At which biaxial strain in the (010) plane does the density of CuAu2Sn3 (Cm) reach 10.05 g/cm³, within 0.01 g/cm³? We answered this with calculations using PET-OMat-S in UPET. The available runs are restricted to -3, -2, -1 and 0 %, and intermediate settings were not computed.

Starting at -2 %, we obtain 10.22 g/cm³. Given that stretching a crystal usually lowers its density, a value that is too high points toward 0 %, and the run there gave 10.05 g/cm³. The result falls within the tolerance, so no further runs are needed. In total the search took two runs.